To find a crystal with a minimum direct gap of 1.192 eV, within 0.040 eV, among 11 crystals that contain bismuth, the candidates are calculated successively with optB86b-vdW in VASP 6.6.1. Relaxation of the crystal structures was carried out in advance with PBE+D3(BJ).

The table below gives the mean atomic mass of every candidate, which is known in advance.

<table>
<tr><th>candidate</th><th>structure</th><th>mean atomic mass (u)</th></tr>
<tr><td>YBi2SbS6</td><td>Cm</td><td>82.10</td></tr>
<tr><td>BiSbTeSe2</td><td>C2/m</td><td>123.26</td></tr>
<tr><td>BiI3</td><td>P-31m</td><td>147.42</td></tr>
<tr><td>BiSbTe2S</td><td>R3m</td><td>123.60</td></tr>
<tr><td>BiSbTeSe2</td><td>R3m</td><td>123.26</td></tr>
<tr><td>Bi2Te3</td><td>R-3m</td><td>160.15</td></tr>
<tr><td>Bi3Te2Se</td><td>P3m1</td><td>160.19</td></tr>
<tr><td>YBiSe2S</td><td>R3m</td><td>97.58</td></tr>
<tr><td>PbBi4Te7</td><td>P-3m1</td><td>161.36</td></tr>
<tr><td>Bi4Te3S3</td><td>Cm</td><td>131.49</td></tr>
<tr><td>Bi2S2O</td><td>P4/nmm</td><td>99.62</td></tr>
</table>

Among crystals that contain bismuth, a higher mean atomic mass has in earlier results mostly gone together with a smaller minimum direct gap. The search draws on this tendency.

For PbBi4Te7, the first candidate, the calculation yields 0.318 eV. Since the value falls short of the target, the next candidate should have a lower mean atomic mass. The choice falls on BiSbTeSe2 (C2/m) (123.26 u), which gives 0.243 eV. The outcome for BiSbTeSe2 (C2/m) runs against the guiding tendency and takes the value further from the target. The mean atomic mass is therefore an imperfect guide, and the search goes on. Being too low, this value points to a crystal with a lower mean atomic mass. YBiSe2S, with 97.58 u, is calculated next and gives 1.179 eV. With this value, the crystal meets the target of 1.192 eV and the search is complete after three runs.